Sr3HfTiO7 (I4mm): biaxial strain in the (110) plane required for a target density

For Sr3HfTiO7 (I4mm), the biaxial strain in the (110) plane giving a density of 6.02 g/cm³ within 0.01 g/cm³ is sought by calculation (PBEsol, Quantum ESPRESSO). Available settings for the runs: 0, +0.75, +1.5 and +2.25 %. No other values can be run.

Initial setting 0 %. Result: 6.08 g/cm³. Current value: too high. Since stretching a crystal usually lowers its density, the next setting is +1.5 %. Result: 5.96 g/cm³. From a linear estimate through the last two points, the target lies at about +0.75 %. The nearest setting available is +0.75 %, which gives 6.02 g/cm³. The target was 6.02 g/cm³, and this result is within tolerance. Done.